This search concerned the thickness of a film with (11-20) faces needed for Ge2PbC (P-6m2) to reach a work function of 4.208 eV, within 0.010 eV. The work function was calculated with LDA, using GPAW. These calculations were based on structures that had earlier been relaxed with PBE. The calculations were restricted to the settings 3.9, 5.9, 7.9 and 9.8 Å, and no other values were accessible.

Starting at 9.8 Å, the first result was 4.181 eV. Since the first run was at the limit of the range and gave too low a value, every remaining candidate lay on one side of it. The following run used 5.9 Å and returned 4.249 eV. With the target between the results at 5.9 Å and 9.8 Å, the next run was placed at 7.9 Å and gave 4.210 eV. This met the target within the tolerance, which concluded the search.

All runs described above are listed below in the order in which they were carried out.

```
thickness (Å)  work function (eV)
9.8                         4.181
5.9                         4.249
7.9                         4.210
```